Finding the pressure that gives ZrHfMo4 (F-43m) a desired volume per atom

The question addressed here is at which pressure the volume per atom of ZrHfMo4 (F-43m) reaches 16.602 Å³, within 0.050 Å³, and it is answered by PBEsol calculations in VASP 6.6.1. Calculations are available only at 0, 5, 10 and 15 GPa, so the answer can be given only in terms of these settings.

The search begins at 0 GPa, where the calculation yields 17.677 Å³. It is established that pressure lowers the volume per atom. As the value found up to this point is too high, the search continued at 10 GPa, where the calculation gave 16.913 Å³.

A straight line through the last two runs reaches the target at about 14.1 GPa. The nearest available setting is 15 GPa, which gives 16.584 Å³. This falls within the tolerance around the target of 16.602 Å³, so the search closes after three runs.